**Finding the pressure that gives TiNiGe (Pnma) the wanted mean nearest-neighbour distance**

The question here is what pressure brings the mean nearest-neighbour distance of TiNiGe (Pnma) to 2.4111 Å, to within 0.0020 Å. Calculations with r2SCAN in VASP answer it. The runs are limited to the following settings: 0, 3, 6 and 9 GPa.

First run at 0 GPa: 2.4370 Å. The value so far is too high. Since pressure usually brings the atoms closer together, the next run goes to 3 GPa, which gives 2.4234 Å. A straight line through the last two runs reaches the target at about 5.7 GPa. The nearest available setting is 6 GPa, which gives 2.4109 Å. Close enough to the target of 2.4111 Å. Done after three runs.